In this example we ask at which share of Fe replaced by Co the density of Ti2GaFe3 (P6_3/mmc) reaches 6.97 g/cm³, within 0.02 g/cm³. We answer the question with calculations using SevenNet-0 in SevenNet. In the present case, a calculation can be run at 0, 16.7, 66.7, 83.3 and 100 % only.

We begin at 83.3 % and obtain 7.26 g/cm³. We are above the target, and from one result we cannot yet tell the direction. We therefore calculate at 66.7 % as well, with the result 7.22 g/cm³. Since the last step brought us closer without reaching the target, we continue in the same direction to 16.7 %. The result is 7.03 g/cm³. Assuming a straight line through the two most recent points, we expect the target at about 1 %. The run at 0 %, the nearest available setting, gives 6.97 g/cm³. The value agrees with the target of 6.97 g/cm³ within the tolerance, which concludes the search after four runs.